For Si2GeN4 (P2_1/m), the biaxial strain in the (001) plane giving a volume per atom of 11.97 Å³, to within 0.03 Å³, was sought through a series of calculations with GFN1-xTB in tblite. At no setting other than -2, -1, 0, +1 and +2 % was a run possible.

The first run, at 0 %, gave 11.83 Å³. The result up to this point was too low. Because stretching a crystal usually gives it more volume, the setting was changed to +1 %. This gave 11.97 Å³. The result lay within the tolerance around the target of 11.97 Å³, so no further run was made.